## Effect of thickness of a film with (110) faces on the surface energy of MnNi (CsCl type), with a target value in view

Question: what thickness of a film with (110) faces gives MnNi (CsCl type) a surface energy of 1.68 J/m², within 0.01 J/m²? The runs below use SevenNet-0 as implemented in SevenNet. The settings I can compute are limited to 4.1, 8.1, 12.2 and 16.3 Å.

The first run, at 12.2 Å, gives 1.46 J/m².

The value falls short of the target. With only one run I cannot tell which way to go, so I try 4.1 Å, which gives 1.68 J/m².

It matches the target of 1.68 J/m² within the tolerance. Search complete.